# Control of the bulk modulus of AlOs (CsCl type) by share of Os replaced by Co

The target is a bulk modulus of 195.7 GPa ± 3.0 GPa for AlOs (CsCl type). The required share of Os replaced by Co is found from PBEsol runs in VASP. The accessible settings are restricted to 0, 25, 50, 75 and 100 %.

We begin at 75 % and obtain 207.9 GPa. The result lies above the target. To find the direction, we calculate at 100 % and obtain 194.2 GPa. With this result within tolerance, the search for 195.7 GPa ends. An exact 195.7 GPa would follow at about 97.3 %, interpolated between runs.